A search among crystals of space group Cmcm for a given density

Among 11 crystals of space group Cmcm, one with a density of 7.088 g/cm³, within 0.300 g/cm³, is sought. Calculations with PBE in VASP 6.6.1 are run one candidate at a time.

The following table lists the candidates with their mean atomic mass, known beforehand.

| candidate | mean atomic mass (u) |
|---|---|
| SiCl | 31.77 |
| PdC | 59.22 |
| Ga2Sb | 87.07 |
| GeI | 99.77 |
| P | 30.97 |
| In | 114.82 |
| Se | 78.97 |
| LiY | 47.92 |
| Pb | 207.20 |
| BaY | 113.12 |
| SrMo | 91.78 |

For crystals of space group Cmcm, earlier results link the mean atomic mass and the density. A higher mean atomic mass mostly means a higher density. The choice of candidates follows this rule.

The first candidate is P. Its density comes out at 2.185 g/cm³. The result is below the target. The next choice is In, with a higher mean atomic mass of 114.82 u. It gives 6.923 g/cm³. The value fits the target within the tolerance. The search ends after two runs.